The question is which of 13 films with (100) faces that contain fluorine reaches an ionisation energy of 4.6 eV, within 0.2 eV. I compute the candidates one by one with PBEsol in GPAW.

From earlier calculations, I already have the band gap for every candidate:

| candidate | crystal structure | film | band gap (eV) |
|---|---|---|---|
| SrBrF(100) | P4/nmm | 8.4 Å | 4.374 |
| BaClF(100) | P4/nmm | 8.7 Å | 5.208 |
| MgCdF4(100) | Cmmm | 10.4 Å | 3.173 |
| BaZnAsF(100) | P4/nmm | 4.2 Å | 1.050 |
| Cs3H3Br2F4(100) | – | 9 Å, Br at the surface | 4.023 |
| AlFeF5(100) | Immm | 3.6 Å | 0.419 |
| PbBrF(100) | P4/nmm | 10.4 Å | 2.747 |
| Sr2Zn2SbAsF2(100) | – | 8 Å, Sb at the surface | 0.536 |
| CaCdF4(100) | C2/m | 12.5 Å | 4.334 |
| LiSbBr2F2(100) | Pmn2_1 | 5.9 Å | 2.146 |
| KGaF4(100) | I-4m2 | 7.4 Å | 4.985 |
| PbClF(100) | P4/nmm | 8.1 Å | 3.761 |
| PtF4(100) | Fdd2 | 13.9 Å | 0.943 |

I chose candidates with this in mind: among films with (100) faces that contain fluorine, earlier results show that the ionisation energy is mostly higher where the band gap is larger.

Starting with Sr2Zn2SbAsF2(100), I obtain an ionisation energy of 3.3 eV. To bring the value up, I pick LiSbBr2F2(100), with a larger band gap (2.146 eV), and get 5.7 eV. A straight line through the last two results puts the target at a band gap of about 1.408 eV. Of the remaining candidates, BaZnAsF(100) comes nearest (1.050 eV), and it gives 4.0 eV. I am ending the search without a match. From the results so far and the rule that guided the search, the crystal I want should have a band gap between 1.050 eV and 2.146 eV, but none of the untried candidates falls in that range. The closest result was that of BaZnAsF(100), at 4.0 eV.